## Selecting by band gap among crystals of 5 elements

In this section I look among 13 crystals of 5 elements for one whose band gap is 1.305 eV, to within 0.090 eV. Each candidate was calculated in turn with r2SCAN+D4, using VASP. The crystal structures used here had previously been relaxed with r2SCAN. The table below gives the mean atomic mass of every candidate, which was known before the search began.

| candidate | mean atomic mass (u) |
|---|---|
| AlGa2In5Sb5P3 (Pm) | 90.14 |
| MgCd6Hg5Te6S6 (P31m) | 110.82 |
| MgCd2HgTe2S2 (Cm) | 96.13 |
| GaIn4BAs3P3 (Cm) | 71.46 |
| La2B4BrClO8 (P1) | 35.28 |
| ZnCd2Hg3Te3S3 (Cm) | 114.25 |
| Al2GaCd3As3Se3 (Cm) | 76.88 |
| MgZnIn2Si2N6 (P1) | 38.29 |
| ZnCd3HgTe4Se (C222) | 119.26 |
| Zn2CdHg3Te3S3 (Cm) | 110.33 |
| Mg5Cd6HgTe6S6 (P31m) | 81.44 |
| MgAu2SiSe3S (Cm) | 89.41 |
| AlIn4BBi4P2 (C222) | 116.24 |

Among crystals of 5 elements, a higher mean atomic mass has mostly gone together with a smaller band gap in earlier results, and I let this guide my choice.

1. The search starts with MgAu2SiSe3S. Its band gap is 0.670 eV.
2. As the value is too low, I went on to Al2GaCd3As3Se3, whose mean atomic mass of 76.88 u is lower. The calculation gives 1.312 eV.

That matches the target of 1.305 eV, and the search among the crystals is complete.